## Search over biaxial strain in the (0001) plane for a chosen minimum direct gap in WTeO6 (R-3)

Runs with HSE06@PBE in GPAW 26.7.0 are used to locate the biaxial strain in the (0001) plane at which the minimum direct gap of WTeO6 (R-3) equals 3.32 eV, within 0.02 eV. Structures: relaxed with PBE before these calculations. Settings that can be run are limited to 0, +1, +2 and +3 %.

Run 1, at 0 %, gives 3.41 eV. The starting setting was the end of the available range, and its value was too high. The search can move in one direction only. Next: +2 %, giving 3.20 eV. From a linear estimate through the last two points, the target lies at about +0.9 %. The nearest setting available is +1 %, which gives 3.31 eV. The target was 3.32 eV, and this result is within tolerance. Done.